Using GFN1-xTB in tblite 0.8.0, we search for the pressure at which the lattice parameter a of Si3Ge5 (P3m1) lies within 0.004 Å of 4.036 Å. We are restricted to the settings 0, 2, 4 and 6 GPa, and no other runs can be performed.

The first run, at 6 GPa, gives 3.945 Å. At this stage the value is too low. It is known that pressure usually shortens the lattice parameters, and so the setting 2 GPa should bring the value closer to the target. The run gives 4.001 Å. A straight line through the last two runs reaches the target at about −0.5 GPa. The nearest available setting is 0 GPa, and it gives 4.034 Å. This falls within the tolerance, and with it the search ends after three runs in all.